Picking one of the sulfur-doped crystals by its change in volume per atom

We look for a change in volume per atom of 4.1 %, within 0.2 %, among 12 sulfur-doped crystals. Each candidate is calculated in turn with GFN1-xTB in tblite.

From previous calculations, the distances to the site's neighbours of the candidates are:

```
candidate	crystal structure	defect	mean distance to neighbours (Å)
Ti4VCrC4	C2/m	S-doped, cell of 30 atoms	2.246
B3PN2	Cm	S-doped, cell of 36 atoms	1.919
In6AsP5	Cm	S-doped, cell of 24 atoms	2.613
MgAg6Cl8	Fm-3m	S-doped, cell of 30 atoms	2.613
HfTi4N5	C2/m	S-doped, cell of 30 atoms	2.342
B6PN5	Cm	S-doped, cell of 36 atoms	1.853
AlGaIn4As2P4	C222	S-doped, cell of 24 atoms	2.605
In3AsP2	I-4m2	S-doped, cell of 30 atoms	2.605
GaAs	I-4m2	S-doped, −3% biaxial strain in the (001) plane, cell of 32 atoms	2.485
Si3N4	I-43d	S-doped, cell of 28 atoms	2.196
GaAlP2	P-4m2	S-doped, cell of 32 atoms	2.484
Si6GeC5	Cm	S-doped, cell of 36 atoms	2.175
```

In previous results for sulfur-doped crystals, the change in volume per atom is mostly smaller when the distance to the site's neighbours is larger. That trend guides which candidate to try. First calculated: S-doped B6PN5, giving 5.6 %. Too high, so a larger distance to the site's neighbours is wanted next. S-doped B3PN2, with 1.919 Å, gives 4.0 %. The result is within the tolerance. This is the crystal we were searching for.